Tuning the in-plane stress of In2AsP (R3m) by biaxial strain in the (0001) plane

Which biaxial strain in the (0001) plane gives In2AsP (R3m) an in-plane stress of -2.430 GPa? The tolerance is 0.200 GPa. Runs with PET-OMat-S in UPET 0.3.1 settle this. Runs are available only at the following settings: -2, -1, +1 and +2 %.

The first run, at -1 %, gives -1.173 GPa. It is known that more stretching needs more tensile stress. The value reached so far is too high. The next run therefore uses -2 %. Its result is -2.428 GPa. This is close enough to the target. No further runs are needed.